I need the pressure at which BaZrCuO4 (I4mm) has a lattice parameter a of 3.770 Å, with a tolerance of 0.002 Å. To find it I ran PBEsol calculations in VASP at several settings. Only the following settings can be run: 0, 2, 4 and 8 GPa.

My first setting was 0 GPa, which gives 3.796 Å. Status: the value is too high. From physics, pressure usually shortens the lattice parameters. I therefore ran 4 GPa next, which returned 3.771 Å. This value is acceptable, and I stopped the search.